## Screening of crystals that contain gallium by longitudinal speed of sound

A crystal with a longitudinal speed of sound of 6.241 km/s, to within 0.090 km/s, is to be found among 10 crystals that contain gallium. Each candidate is calculated in turn with PET-OMAD-S in UPET 0.3.1.

The following table lists the candidates together with their mean nearest-neighbour distance, taken from earlier calculations.

```
candidate          mean nearest-neighbour distance (Å)
SrGa4 (Fmmm)                                      2.71
AlGa2As2N (I-4m2)                                 2.25
LiGaS2 (P-3m1)                                    2.49
Ga2AsP (I-42d)                                    2.38
Ga3In2N5 (R3m)                                    1.99
GaIn2P3 (P3m1)                                    2.45
ZnGaInTe4 (I-4)                                   2.67
Al3GaSb2AsP (Pm)                                  2.47
Ga3Pt2 (P-3m1)                                    2.53
GaAg2BSeS3 (P1)                                   2.14
```

The choice was guided by earlier results for crystals that contain gallium, in which the longitudinal speed of sound is mostly lower where the mean nearest-neighbour distance is larger.

The first candidate is LiGaS2, and its longitudinal speed of sound comes out as 5.648 km/s. The last value lies below the target. Moving to a smaller mean nearest-neighbour distance, Ga2AsP (2.38 Å) is calculated, and 5.144 km/s is obtained. The result for Ga2AsP has moved away from the target, against the rule of thumb, so the mean nearest-neighbour distance is not all that counts. The search is continued. Since the value is too low, a candidate with a smaller mean nearest-neighbour distance is chosen. GaAg2BSeS3 (2.14 Å) gives 4.394 km/s. The result for GaAg2BSeS3 does not follow the rule of thumb and lies further from the target. Other factors besides the mean nearest-neighbour distance evidently play a part. The search continues. A crystal with a smaller mean nearest-neighbour distance is required, as the last value is too low. Ga3In2N5, whose mean nearest-neighbour distance is 1.99 Å, yields 6.188 km/s. The target 6.241 km/s is thereby met, so this crystal was taken as the one looked for.